Finding the shear strain between [010] and [100] that gives SnO2 (Pbcn) a chosen mean nearest-neighbour distance

Calculations with MACE-MPA-0+D3(BJ) in MACE are used to find the shear strain between [010] and [100] at which the mean nearest-neighbour distance of SnO2 (Pbcn) comes to 2.0459 Å, within 0.0004 Å. Only the settings 0, +1.8, +3.6 and +5.4 % are available for runs.

The result of the first run, at 0 %, is 2.0505 Å. The first run used a setting at one end of the available range, and its result was too high. Only settings on one side of it remain, so the next run uses +3.6 %, which gives 2.0457 Å. This is within the tolerance of the target, so the search ends after two runs. Between the runs, the value would equal 2.0459 Å at roughly +3.45 %.